## Matching a set minimum direct gap across crystals that contain sulfur

Candidates are calculated one after another until one has a minimum direct gap of 4.08 eV, within 0.10 eV. The pool holds 16 crystals that contain sulfur. The method is GLLB-SC in GPAW. Before these calculations, all structures were relaxed with PBEsol.

The candidates and their known mean atomic masses are listed below.

| candidate | structure | mean atomic mass (u) |
|---|---|---|
| Zn3HgS4 | P3m1 | 66 |
| Cs2S | P6_3/mmc | 99 |
| CdZnS2 | Cm | 60 |
| RuSbS | P2_1/c | 85 |
| ZnPbS2 | P-4m2 | 84 |
| ZnGa2S4 | I-4 | 48 |
| Pb2SeS | P4/nmm | 131 |
| Ge4Te3S | Pm | 88 |
| ZnHgSeS | R3m | 94 |
| In2S3 | Cc | 65 |
| Mg2ZnS3 | P-3m1 | 35 |
| BaPb2S3 | P-3m1 | 108 |
| Zn2HgS3 | P3m1 | 71 |
| ZnCd5SeS5 | P2 | 72 |
| Zn3As2S2Cl8 | C2/m | 46 |
| Pb4SeS3 | Pm | 125 |

Earlier results for crystals that contain sulfur show a trend. Those with a higher mean atomic mass mostly have a smaller minimum direct gap. This guides the choice of candidate. The search starts with ZnPbS2. The result is 2.51 eV. The result falls short. Next comes ZnGa2S4, with a lower mean atomic mass of 48 u. The calculation gives 4.03 eV. This is the crystal sought. The search stops after two runs.